## Reaching a chosen lattice parameter c in WB (Cmcm) by adjusting pressure

For WB (Cmcm), we search for the pressure that yields a lattice parameter c of 3.09 Å, allowing a deviation of 0.01 Å. Each trial is a calculation with PET-MAD-S 1.6 in UPET. For this question we are restricted to runs at 0, 5, 10 and 20 GPa.

The first run, at 10 GPa, gives 3.06 Å. The result up to this point is too low. It is known that pressure usually shortens the lattice parameters, so the setting has to be shifted accordingly, and with 5 GPa the calculation gives 3.07 Å. A straight line through the last two runs reaches the target at about −5.0 GPa. The nearest available setting is 0 GPa, and there the result is 3.09 Å. That is within the tolerance around the target of 3.09 Å, which brings the search to an end.